Finding a target maximum gap near the Fermi level among point defects in crystals that contain germanium

The runs below search 11 point defects in crystals that contain germanium for one whose maximum gap near the Fermi level is 0.41 eV, allowing 0.10 eV either way. Each run covers one candidate and uses r2SCAN in the unnamed plane-wave code.

Listed below is the change in volume per atom for each candidate, known from calculations carried out earlier.

| candidate | crystal structure | defect | change in volume (%) |
|---|---|---|---|
| Ge2SnN4 | P2_1/m | Sb-doped, cell of 42 atoms | 2.20 |
| MgGeO3 | R-3 | Ga-doped, cell of 40 atoms | 1.46 |
| Si3Ge | P2/m | Al-doped, cell of 32 atoms | 0.81 |
| Ge | diamond | Ta-doped, cell of 32 atoms | 1.17 |
| Si5GeN8 | Pm | 20% Ga | 4.80 |
| SiGeO4 | Cmmm | Ag-doped, −1.5% biaxial strain in the (001) plane, cell of 48 atoms | 1.92 |
| MgGeP2 | I-42d | 12.5% Pb | 2.31 |
| Na2Ge3P3 | C2/m | Sn-doped, cell of 48 atoms | 1.01 |
| Si4Ge5Sn | I-4m2 | Ga-doped, cell of 30 atoms | 0.46 |
| ZnGeP2 | I-42d | Se-doped, cell of 32 atoms | 1.45 |
| ZnGeO3 | R3c | Cd-doped, cell of 40 atoms | 1.28 |

Earlier results for point defects in crystals that contain germanium show that those with a larger change in volume per atom mostly have a larger maximum gap near the Fermi level. This guides the choice of candidates. For the first candidate, Sb-doped Ge2SnN4, the calculation gives 1.30 eV. The last result is too high, so a crystal with a smaller change in volume per atom is next: Se-doped ZnGeP2, whose change in volume per atom is 1.45 %. It gives 0.94 eV. That is above the target. The next candidate therefore has a smaller change in volume per atom: Sn-doped Na2Ge3P3, at 1.01 %, which gives 1.01 eV. Against the rule of thumb, the result moved away from the target with Sn-doped Na2Ge3P3. The change in volume per atom does not account for everything, so the search goes on. To bring the result down, the search picks a crystal with a smaller change in volume per atom: Ga-doped Si4Ge5Sn (0.46 %). It gives 0.31 eV. It matches the target of 0.41 eV, so the search ends here.